Picking one of the crystals that contain cadmium by its mean nearest-neighbour distance

The question: which of 15 crystals that contain cadmium has a mean nearest-neighbour distance of 2.39 Å, within 0.04 Å? The mean nearest-neighbour distance is calculated with LDA in SIESTA, one candidate at a time.

The mean atomic mass is available for all candidates:

\begin{tabular}{lr}
\hline
candidate & mean atomic mass (u) \\
\hline
Cd3Te2Se (I-4m2) & 111.90 \\
Cd2Sb2Te5 (P-3m1) & 122.93 \\
MgCdSn2O4 (Pm) & 54.77 \\
Mg2ZnCdS4 (Cm) & 44.33 \\
Zn4CdSe2S3 (R3m) & 62.81 \\
Zn2CdO3 (I4/mmm) & 48.53 \\
MgZn4CdO6 (Cmmm) & 41.19 \\
CdHg3Te4 (P-43m) & 153.07 \\
InCd3 (Cu3Au type) & 113.01 \\
CdBi2 (I4/mmm) & 176.79 \\
Cd2HgF6 (Immm) & 59.93 \\
Na5Cd2As3 (I4/mmm) & 56.45 \\
Cd6HgPbSe8 (Pm) & 107.13 \\
CdCoIrSi (P4mm) & 97.91 \\
LiCd2Ag3 (P-3m1) & 92.56 \\
\hline
\end{tabular}

The trend holds within crystals that contain cadmium. Earlier results link a higher mean atomic mass to a larger mean nearest-neighbour distance in most cases. So the mean atomic mass guides the choice.

1. We start with LiCd2Ag3. The result is 2.74 Å.
2. Above the target, so we move to a lower mean atomic mass. MgCdSn2O4 (54.77 u) yields 2.07 Å.
3. Linear estimate from the last two results: mean atomic mass about 72.82 u. Closest remaining candidate Zn4CdSe2S3 (62.81 u) gives 2.36 Å.

This crystal is the one sought. The search took three runs.